We search 8 crystals of space group C2/m that contain palladium for one with a transverse speed of sound of 2.532 km/s (to within 0.040 km/s), calculating candidates one by one with SevenNet-l3i5 in SevenNet 0.13.0.

We start from the mean nearest-neighbour distance of the candidates, as found in earlier calculations.

<table>
<tr><th>candidate</th><th>mean nearest-neighbour distance (Å)</th></tr>
<tr><td>Cu2PdPt</td><td>2.65</td></tr>
<tr><td>NiCuPd2Sn4</td><td>2.61</td></tr>
<tr><td>PdPtTe4</td><td>2.72</td></tr>
<tr><td>Ni4Pd</td><td>2.47</td></tr>
<tr><td>CoPd2Rh</td><td>2.68</td></tr>
<tr><td>CaLaPd4As4</td><td>2.69</td></tr>
<tr><td>Ni2PdPt</td><td>2.62</td></tr>
<tr><td>Fe3Co2Pd5</td><td>2.60</td></tr>
</table>

Since earlier results for crystals of space group C2/m that contain palladium mostly pair a larger mean nearest-neighbour distance with a lower transverse speed of sound, we choose candidates accordingly.

NiCuPd2Sn4 comes first, and its transverse speed of sound is 1.359 km/s.

The result is below the target. Next is Ni4Pd, with a smaller mean nearest-neighbour distance of 2.47 Å, giving 2.504 km/s.

This crystal is the one we were looking for, and the search ends here after two runs.